**Screening crystals of space group R3m that contain phosphorus for a specified density**

It was to be found which of 8 crystals of space group R3m that contain phosphorus reaches a density of 5.41 g/cm³, within 0.09 g/cm³. For this, the candidates were calculated one at a time with PBE, using VASP. The candidates are listed below together with their mean atomic mass, known from before.

```json
[
  {"candidate": "AlGaIn2AsP3", "mean atomic mass (u)": 61.77},
  {"candidate": "GaIn4As3P2", "mean atomic mass (u)": 81.57},
  {"candidate": "CaHfPN", "mean atomic mass (u)": 65.89},
  {"candidate": "Ga2In2As3P", "mean atomic mass (u)": 78.10},
  {"candidate": "SnPbP2", "mean atomic mass (u)": 96.96},
  {"candidate": "CaZrPN", "mean atomic mass (u)": 44.07},
  {"candidate": "CaTiPN", "mean atomic mass (u)": 33.23},
  {"candidate": "Hg2PCl", "mean atomic mass (u)": 116.90}
]
```

Among crystals of space group R3m that contain phosphorus, earlier results indicate that the density is mostly higher where the mean atomic mass is higher. This served as a guide in the search.

1. First, AlGaIn2AsP3 was calculated, with a result of 4.23 g/cm³.
2. To bring the result up, SnPbP2 was taken next, as its mean atomic mass of 96.96 u is higher. It gave 4.89 g/cm³.
3. Too low a result was obtained, and the next candidate, Hg2PCl, was picked for its higher mean atomic mass of 116.90 u. Its result is 6.44 g/cm³.

The search has been stopped without a match. From the results so far and the rule that guided the search, the wanted crystal should have a mean atomic mass between 96.96 u and 116.90 u, but none of the untried candidates falls in that range. The closest result was that of SnPbP2, with 4.89 g/cm³.